The question was which of 9 crystals of three elements reaches a minimum direct gap of 0.883 eV within 0.200 eV, and we answered it by calculating one candidate at a time with PW91 in VASP. We already had the mean atomic mass of each candidate, listed here.

```
candidate  structure  mean atomic mass (u)
ScInO3      P6_3/mmc                    42
SrCaO2          R-3m                    40
GaAgTe2        I-42d                   108
Li3AuO         Pm-3m                    47
CdHgS2         P-4m2                    94
PtTeS          F-43m                   118
LiAlO2          R-3m                    16
Al2AsP           R3m                    40
MgSiO3           R-3                    20
```

In earlier results for crystals of three elements, the minimum direct gap was mostly smaller where the mean atomic mass was higher. The search uses this as a guide.

Starting with SrCaO2, we obtain 3.609 eV. The value is above the target, and the next candidate therefore has a higher mean atomic mass. For CdHgS2, with 94 u, the result is 0.202 eV. The result is under the target, so the next choice was Li3AuO, with its lower mean atomic mass of 47 u. It gives 1.059 eV. That is close enough to the target, 0.883 eV, and the search ends with this crystal after three runs.